We seek the share of Bi replaced by Mg at which LiBi (P4/mmm) has a bulk modulus of 37 GPa (tolerance 1 GPa). The bulk modulus is calculated with PBEsol, using SIESTA. Only 0, 50, 75 and 100 % may be used as settings for the runs.

The first run, at 75 %, gives 29 GPa. The result is too low. To find the direction a second run is needed: at 50 % it gives 34 GPa.

The step was in the correct direction yet fell short, so we move further, to 0 %, and obtain 39 GPa. The target of 37 GPa falls between the results for 0 % and 50 %, which are adjacent settings, yet neither result is within the tolerance. We therefore report the closest, 0 %, at 39 GPa. Linear interpolation between the two places the target at roughly 20 %.